Finding a crystal with the wanted formation energy among crystals of space group P6_3/mmc that contain nitrogen

Using r2SCAN in GPAW, we go through 13 crystals of space group P6_3/mmc that contain nitrogen one by one, looking for a formation energy of -1.897 eV/atom within 0.060 eV/atom.

Earlier calculations give the volume per atom of each candidate, listed below.

| candidate | volume per atom (Å³) |
|---|---|
| WMo2N3 | 9.99 |
| MgWN2 | 9.69 |
| MgMoN2 | 9.64 |
| CaCuN | 13.35 |
| LuTaN2 | 11.58 |
| BeReN2 | 8.23 |
| YN | 17.08 |
| MgReN2 | 9.74 |
| ScTaN2 | 10.73 |
| YTaN2 | 12.04 |
| NbMoN2 | 10.40 |
| MgCrN2 | 8.57 |
| AlN | 9.77 |

In earlier results for crystals of space group P6_3/mmc that contain nitrogen, the ones whose volume per atom is larger mostly have a formation energy that is lower, so the volume per atom is a useful guide here.

First up is MgWN2, with a formation energy of -1.075 eV/atom.

The result is too high, so the next volume per atom should be larger. YTaN2 has 12.04 Å³. It gives -1.646 eV/atom.

Drawing a straight line through the last two points, the target should sit at a volume per atom near 13.07 Å³. The closest remaining candidate is CaCuN at 13.35 Å³, which gives -0.265 eV/atom.

The step to CaCuN went against expectations and away from the target. The volume per atom alone does not decide the outcome, and we continue from here. Being too high, this points towards a larger volume per atom. The candidate YN, with a volume per atom of 17.08 Å³, gives -1.879 eV/atom.

With that, the crystal we were after is found, after four runs.